### Searching crystals of space group I-4 for a crystal with a wanted minimum optical phonon frequency

Using the unnamed code with HSE06, we calculate the minimum optical phonon frequency of 8 crystals of space group I-4, one at a time, until one reaches 58.6 cm⁻¹ within 2.0 cm⁻¹.

Earlier calculations provide the following mean nearest-neighbour distances for the candidates.

| candidate | mean nearest-neighbour distance (Å) |
|---|---|
| Zn2SiSnP4 | 2.33 |
| LiIn2AgS4 | 2.48 |
| LiAgB2Se4 | 2.21 |
| LiAl2AgSe4 | 2.45 |
| MgAg2GeSe4 | 2.47 |
| LiAgB2S4 | 2.08 |
| LiAgB2O4 | 1.68 |
| LiAgB2Te4 | 2.40 |

Among crystals of space group I-4, a larger mean nearest-neighbour distance has mostly gone with a lower minimum optical phonon frequency in earlier results. We use this to pick candidates.

1. The first result, for MgAg2GeSe4, is 27.3 cm⁻¹.
2. Since the value falls short, we try LiAgB2Se4, whose mean nearest-neighbour distance is smaller at 2.21 Å. It gives 59.6 cm⁻¹.

This is the crystal we were after, which completes the search.